The substitution energy of 11 lead-doped crystals is calculated one by one with MACE-MPA-0 in MACE until one comes to 0.6 eV within 0.1 eV. Known change in volume per atom of the candidates, from earlier calculations:

<table>
<tr><th>candidate</th><th>crystal structure</th><th>defect</th><th>change in volume (%)</th></tr>
<tr><td>GaInSbAs</td><td>Pmm2</td><td>Pb-doped, cell of 32 atoms</td><td>2.213</td></tr>
<tr><td>Al2GaInSb4</td><td>Cm</td><td>Pb-doped, cell of 32 atoms</td><td>0.726</td></tr>
<tr><td>Al3GaAs2P2</td><td>Pm</td><td>Pb-doped, cell of 32 atoms</td><td>2.062</td></tr>
<tr><td>GaAlP2</td><td>P3m1</td><td>Pb-doped, cell of 36 atoms</td><td>2.325</td></tr>
<tr><td>Mo3Sn</td><td>Pm-3n</td><td>Pb-doped, cell of 32 atoms</td><td>0.367</td></tr>
<tr><td>Al4C3</td><td>R-3m</td><td>Pb-doped, cell of 28 atoms</td><td>4.511</td></tr>
<tr><td>Al4RuMo</td><td>Cmmm</td><td>Pb-doped, cell of 36 atoms</td><td>1.796</td></tr>
<tr><td>Nb3Bi</td><td>Pm-3n</td><td>Pb-doped, cell of 32 atoms</td><td>0.182</td></tr>
<tr><td>BaSrTi2O6</td><td>P4mm</td><td>Pb-doped, cell of 40 atoms</td><td>0.951</td></tr>
<tr><td>SiSn</td><td>P3m1</td><td>Pb-doped, cell of 24 atoms</td><td>0.384</td></tr>
<tr><td>Ta2VC3</td><td>Immm</td><td>Pb-doped, cell of 30 atoms</td><td>2.402</td></tr>
</table>

In earlier results for lead-doped crystals, those whose change in volume per atom is larger mostly have a higher substitution energy. The selection follows this rule, restricted to lead-doped crystals.

First candidate: Pb-doped Al4RuMo, giving 2.3 eV. Above target, so a smaller change in volume per atom is needed. Pb-doped Al2GaInSb4, at 0.726 %, gives 0.6 eV. The value lies within the tolerance, so this crystal is the answer to the search.